Finding the biaxial strain in the (0001) plane that gives GaAlN2 (P3m1) a set Poisson's ratio

The task: find the biaxial strain in the (0001) plane that gives GaAlN2 (P3m1) a Poisson's ratio of 0.273, within 0.003. We calculate with PBEsol in Quantum ESPRESSO 7.5. We can run the calculation only at -2.4, -1.2, 0, +1.2 and +2.4 %.

The first run, at 0 %, gives 0.260.
We fall short of the target. A second run at -1.2 % shows the direction. It gives 0.273.
We are within the tolerance now, and the search stops after two runs.